# Finding the right pressure for a chosen lattice parameter b in NaMgHBr2 (Pmmm)

At which pressure does the lattice parameter b of NaMgHBr2 (Pmmm) reach 3.7029 Å, within 0.0040 Å? Calculations with PBEsol in Quantum ESPRESSO can answer this. Runs were possible at a fixed set of settings only. These were 0, 0.5, 1, 1.5 and 2 GPa.

The search begins at 0 GPa, with a result of 3.7657 Å. The search tries 0.5 GPa next and gets 3.7437 Å. The reason for this choice is simple. The value was too high, and pressure usually shortens the lattice parameters. A linear estimate puts the target at roughly 1.43 GPa. We try 1.5 GPa, the nearest setting, and get 3.7039 Å. This is close enough to the target of 3.7029 Å. The search stops after three runs.

Below is a list of every run, from first to last.

```
pressure (GPa)   b (Å)
0               3.7657
0.5             3.7437
1.5             3.7039
```